### Choosing the thickness of a film with (110) faces that gives CuW (P4/mmm) a target surface energy

The surface energy of CuW (P4/mmm) is to be brought to 2.084 J/m², within 0.020 J/m², by choosing the thickness of a film with (110) faces. Calculations use PBE in VASP. Only the settings 3.7, 7.5, 11.2 and 14.9 Å are available for calculation.

At 11.2 Å, the first run yields 2.437 J/m². Too high a value results. A second run at 7.5 Å is made to find the direction and gives 2.340 J/m². The last step went the right way but not far enough. The next run, further on at 3.7 Å, gives 2.083 J/m². The target is met within the tolerance. The search ends with this run.